The question is at which pressure the lattice parameter c of VPb2Se2ClO8 (P2_1) reaches 10.546 Å. A tolerance of 0.020 Å is allowed. Calculations with r2SCAN in VASP 6.6.1 answer it. We can run the calculation at 0, 2, 4 and 6 GPa, and at no other setting.

At 6 GPa, the first run yields 10.320 Å. The value so far is too low. We know that pressure usually shortens the lattice parameters. The next setting is therefore 4 GPa. It gives 10.423 Å.

The linear estimate from the last two runs is about 1.6 GPa. We run the nearest setting, 2 GPa. The result is 10.545 Å. This is within the tolerance. The search ends.